**How the biaxial strain in the (001) plane sets the density of WSeS (Cm)**

To find the biaxial strain in the (001) plane for which the density of WSeS (Cm) equals 9.52 g/cm³ within 0.03 g/cm³, we run a series of PET-OMAD-S+D3(BJ) calculations in UPET 0.3.1. We can run calculations at -2, -1, 0, +1 and +2 %, and at no other settings.

A first calculation at +2 % yields 8.95 g/cm³. It is well established that stretching a crystal usually lowers its density. With the current value too low, the sensible next choice is 0 %, and it yields 9.21 g/cm³. From a linear estimate based on the last two runs, the target lies at about -2.4 %. Running at -2 %, the nearest available setting, yields 9.50 g/cm³. This is close enough to the target of 9.52 g/cm³, within the tolerance, and the search ends after three runs.

All runs mentioned above appear in the table below, arranged in the order in which they were performed.

```
strain (%),density (g/cm³)
2,8.95
0,9.21
-2,9.50
```